This entry records a search for the biaxial strain in the (100) plane at which RbLaSn2O6 (P4/mmm) has a mean nearest-neighbour distance of 2.2296 Å, to within 0.0010 Å. All runs use PBEsol in CP2K. Calculations could be carried out only at the following settings: -0.75, 0, +0.75 and +1.5 %.

At 0 %, the result was 2.2208 Å. Since the value so far is too low and stretching a crystal usually moves its atoms apart, the search continued with +1.5 %. This run gave 2.2358 Å. A straight line through the last two runs reaches the target at about +0.88 %. The nearest available setting, +0.75 %, gave 2.2294 Å. This result falls within the accepted tolerance around the target of 2.2296 Å. No further setting was tested.